## The maximum zone-centre vibration frequency of CdTe (zinc blende) as a function of share of Cd replaced by Zn: locating a target value

Our question concerns CdTe (zinc blende): which share of Cd replaced by Zn yields a maximum zone-centre vibration frequency of 165.33 cm⁻¹ within 2.00 cm⁻¹? We proceed by running PBEsol calculations in the unnamed plane-wave code. Since calculations could be done at 0, 25, 50, 75 and 100 % only, the question must be answered among these values.

We begin at 75 % and obtain 176.59 cm⁻¹. The value is above the target. With only one point we cannot tell the direction, so we try 50 % as well, which gives 171.56 cm⁻¹.

A linear estimate based on the last two results gives about 19 %. The closest setting available is 25 %, and there the result is 165.83 cm⁻¹. Since this is within the tolerance of the target value, the search is complete after three runs.